Our goal is a crystal with a band gap of 1.0 eV, within 0.1 eV, chosen from 11 crystals that contain cadmium. The calculations use RPBE in VASP 6.6.1, and we run them for one candidate at a time.

Here are the candidates together with their formation energies, taken from earlier calculations.

| candidate | structure | formation energy (eV/atom) |
|---|---|---|
| Ti2CdN2 | P4mm | -0.722 |
| CaCd | CsCl type | -0.346 |
| Mg2CdO3 | P3m1 | -1.923 |
| CdSnP2 | I-42d | -0.112 |
| CdCu2O3 | P3m1 | -0.456 |
| Mg3CdO4 | P-43m | -2.076 |
| Hf2Cd | I4/mmm | -0.067 |
| Zn2CdSb2P4 | P-42m | 0.160 |
| Mg2CdHgSe4 | Pmm2 | -0.768 |
| Cd2TeSe | P3m1 | -0.548 |
| BeCdSn2P4 | I-4 | -0.136 |

Let us use what is already known about crystals that contain cadmium. For these crystals, earlier results show that a higher formation energy mostly comes with a smaller band gap, and this helps us decide which candidate to try. First we take Zn2CdSb2P4, for which the band gap is 0.0 eV. Too low. So the next pick has a lower formation energy. Mg2CdHgSe4, with -0.768 eV/atom, gives 1.0 eV. That is within the tolerance, which means we have found the crystal we wanted.